To find the number of layers for which the band gap of GaSe (P-6m2) is 1.5 eV (within 0.1 eV), I ran a series of LDA calculations in CP2K. Only 1, 2, 3 and 4 layers can be used as settings.

At 1 layer, the first calculation yields 2.1 eV.

First run: an extreme setting, and the value is too high. There is nothing further out in that direction, so the search moves the other way. 2 layers gives 1.5 eV.

This is within the tolerance of the target, so I stopped the search here.